Target density for Zr3HfTi2N6 (Cm): search over biaxial strain in the (001) plane

The aim is to find the biaxial strain in the (001) plane at which Zr3HfTi2N6 (Cm) has a density of 7.85 g/cm³, to within 0.01 g/cm³. Calculations use PET-OMat-S in UPET. Only the settings -1, -0.5, 0, +0.5 and +1 % can be computed, and the search is restricted to them.

The first run, at 0 %, gives 7.75 g/cm³. The value so far is too low. Since stretching a crystal usually lowers its density, the next run moves to -1 %. It gives 7.85 g/cm³. This is within the tolerance, so the search stops here.